Tuning the in-plane stress of Re (hcp) by adjusting the biaxial strain in the (0001) plane

Calculations with PET-OMAD-S, run in UPET, are used to find the biaxial strain in the (0001) plane that brings the in-plane stress of Re (hcp) to 7.325 GPa, allowing 1.000 GPa either way. The choice is limited, as the calculations can be carried out only at -2.4, -1.2, +1.2 and +2.4 %.

We begin at -2.4 %, which yields -15.578 GPa.
So far the value is too low. Since more stretching needs more tensile stress, the next setting to try is -1.2 %, which gives -5.830 GPa.
A linear estimate from the last two runs points to roughly +0.4 %, so the next run is at +1.2 %, the nearest available, giving 6.673 GPa.
The result is within the tolerance, so the search finishes after three runs.